Searching films with (10-10) faces for a given ionisation energy

The goal: among 15 films with (10-10) faces, find an ionisation energy of 5.170 eV. Within 0.100 eV is fine. The ionisation energy comes from PBE, run in Quantum ESPRESSO 7.5, candidate by candidate. The table below shows the band gap for each candidate. We have these from earlier calculations.

```
candidate           crystal structure                     film  band gap (eV)
Zn3Se2S(10-10)                 P6_3mc                   10.3 Å            1.7
LiCl(10-10)                         –  14 Å, Cl at the surface            5.8
LuF3(10-10)                     P-3m1                   13.4 Å            7.0
Zn3Si2GeN6(10-10)                P31m                    9.4 Å            0.7
LiI(10-10)                   wurtzite                   11.9 Å            4.4
SiO2(10-10)                       R32                    4.6 Å            3.7
Pb4SeS3(10-10)                   R-3m                    4.9 Å            1.4
Lu2Sc4Al3N9(10-10)                  –   8 Å, Lu at the surface            0.5
LiZnSb(10-10)                  P6_3mc                    7.7 Å            0.3
GeC(10-10)                   wurtzite         14.1 Å, H-capped            2.5
LaI3(10-10)                    P6_3/m                    7.9 Å            2.4
MgTe(10-10)                  wurtzite                    4.0 Å            2.9
ZnS(10-10)                     P6_3mc                   11.1 Å            0.9
CsCdBr3(10-10)               P6_3/mmc                   20.5 Å            3.0
MgZn3CdHgO6(10-10)                  –  10 Å, Hg at the surface            1.2
```

Earlier results for films with (10-10) faces show a pattern. Those with a larger band gap mostly have a higher ionisation energy. We use that to pick the next candidate.

The first run is MgZn3CdHgO6(10-10), and it gives 6.032 eV. That's above the target. We go for a smaller band gap: LiZnSb(10-10), with 0.3 eV. Result: 4.029 eV. From the last two points, a straight line gives a band gap of roughly 0.8 eV. ZnS(10-10) is closest among the rest, at 0.9 eV. We get 5.155 eV. That is close enough to 5.170 eV. We are done after three runs.